Crystals of four elements screened for a given band gap

Calculations with WC in GPAW 26.7.0 were run one candidate at a time to find which of 14 crystals of four elements had a band gap of 2.0 eV, within 0.1 eV. The calculations started from crystal structures that had been relaxed with PBE.

Before the search, the mean atomic mass of every candidate was already known. The values are listed here.

| candidate | mean atomic mass (u) |
|---|---|
| Ga2InSb2As (I-4m2) | 95.45 |
| HfTi2Pb3O9 (Cmmm) | 69.32 |
| TaVMoSi6 (P2) | 55.15 |
| NaYTeSe (R3m) | 79.62 |
| Al2WSnO8 (Cm) | 40.38 |
| MgCo6Si3Ge3 (P-6m2) | 52.31 |
| Cu2PbP2Cl2 (Fmm2) | 66.73 |
| Zr2SnPbO6 (Pmm2) | 60.44 |
| MgZn2CdO4 (Pm) | 41.43 |
| Cd3CoAgAu3 (P4mm) | 136.87 |
| SiGeN2O (Cm) | 28.95 |
| Al4In4P7N (Cm) | 49.88 |
| YAl2InO6 (Imm2) | 35.37 |
| Li6MoSiO8 (Pm) | 18.35 |

For crystals of four elements, earlier results had shown that the mean atomic mass and the band gap mostly moved in opposite directions, with a higher mean atomic mass giving a smaller band gap. We relied on this when choosing.

We started with YAl2InO6, which gave 2.2 eV. The result was above the target, and we moved to a higher mean atomic mass with Al2WSnO8 (40.38 u), which gave 2.0 eV. This was the crystal in question, found after two runs.